The search covers 12 crystals that contain tin. The goal is an effective electron mass of 0.364 mₑ, within 0.060 mₑ. One by one, candidates get a PBE calculation in GPAW. The structures themselves were not relaxed here. That was done before, with rev-vdW-DF2. Earlier calculations supply one number per candidate: its band gap. The table gives these numbers.

```json
[
  {"candidate": "Ge3SnI8", "structure": "P-6m2", "band gap (eV)": 1.310},
  {"candidate": "Ge6Sn2Se5S3", "structure": "Pm", "band gap (eV)": 0.761},
  {"candidate": "Ge3SnBr8", "structure": "P-6m2", "band gap (eV)": 1.713},
  {"candidate": "MnSnCl6", "structure": "R3", "band gap (eV)": 1.056},
  {"candidate": "GeSnO2", "structure": "Cmc2_1", "band gap (eV)": 1.470},
  {"candidate": "Sn2Pb2Se3S", "structure": "Pm", "band gap (eV)": 0.437},
  {"candidate": "CuSn2SbF8", "structure": "P4mm", "band gap (eV)": 1.664},
  {"candidate": "PtSn2Se5S", "structure": "Cm", "band gap (eV)": 0.535},
  {"candidate": "Ge3SnSe4", "structure": "Cc", "band gap (eV)": 0.687},
  {"candidate": "Ge3SnCl8", "structure": "P-6m2", "band gap (eV)": 2.018},
  {"candidate": "SrSnS3", "structure": "R3m", "band gap (eV)": 0.334},
  {"candidate": "CuSn2SbBr8", "structure": "P4mm", "band gap (eV)": 0.473}
]
```

Earlier results give a useful hint, at least for crystals that contain tin. The band gaps and effective electron masses mostly move together. So a candidate with a larger band gap likely has a larger effective electron mass.

The first candidate is Ge3SnSe4. Its effective electron mass comes out at 0.207 mₑ. The result is below the target. We turn to a crystal with a larger band gap: Ge6Sn2Se5S3, at 0.761 eV. Its result is 0.258 mₑ. Too low. MnSnCl6 has a larger band gap, namely 1.056 eV, so it comes next. It gives 1.208 mₑ. So the search comes up empty. The wanted band gap should sit between 0.761 eV and 1.056 eV. That follows from the results so far and from the rule that guided the search. But none of the remaining candidates lies in that range. The closest was Ge6Sn2Se5S3, with 0.258 mₑ.